# How I found the biaxial strain in the (10-10) plane for a chosen minimum direct gap in Na2Sb4O11 (R-3c)

The question is at which biaxial strain in the (10-10) plane the minimum direct gap of Na2Sb4O11 (R-3c) reaches 1.041 eV, within 0.020 eV. I answered it with PBEsol calculations in Quantum ESPRESSO 7.5. The only settings I can do runs at are -1, 0, +1 and +2 %.

First I tried +2 %. That gives 0.652 eV.

A run at one limit of the range gave a value that is too low. The search can only move inward from there. Next comes +1 %, with a result of 0.786 eV.

Fitting a straight line to the last two points puts the target near -0.9 %, so I ran the closest available setting, -1 %, and got 1.030 eV.

That falls inside the tolerance, and the search took three runs in total.

I've put every run from above into the table below, in chronological order.

<table>
<tr><th>strain (%)</th><th>minimum direct gap (eV)</th></tr>
<tr><td>2</td><td>0.652</td></tr>
<tr><td>1</td><td>0.786</td></tr>
<tr><td>-1</td><td>1.030</td></tr>
</table>